Finding a suitable density among crystals that contain oxygen

The aim is to find, among 10 crystals that contain oxygen, a crystal with a density of 4.662 g/cm³, allowing 0.100 g/cm³. Calculations with PBEsol in the unnamed plane-wave code are done for one candidate after another. The following table gives the mean atomic mass, already available for all candidates.

| candidate | mean atomic mass (u) |
|---|---|
| NaLaSn2O6 (P4/mmm) | 50 |
| ScTaO4 (Cmc2_1) | 48 |
| SiSnPb2O8 (Immm) | 57 |
| Sc2NbPbO6 (R32) | 49 |
| NbAs2O6 (Pbca) | 38 |
| SrHfO3 (R-3c) | 63 |
| SiO2 (P1) | 20 |
| WSnO5 (Pmc2_1) | 55 |
| TaNbAs2O10 (Pm) | 42 |
| AlFeBi2O6 (Fm-3m) | 60 |

For crystals that contain oxygen, earlier results indicate that the density is mostly higher where the mean atomic mass is higher. This relation helps in choosing which candidate to try. The search starts with AlFeBi2O6, whose density is found to be 9.360 g/cm³. Being above the target, this result leads us to NbAs2O6, which has a lower mean atomic mass of 38 u. The calculation returns 4.703 g/cm³. This crystal is therefore the one being looked for, and the search stops.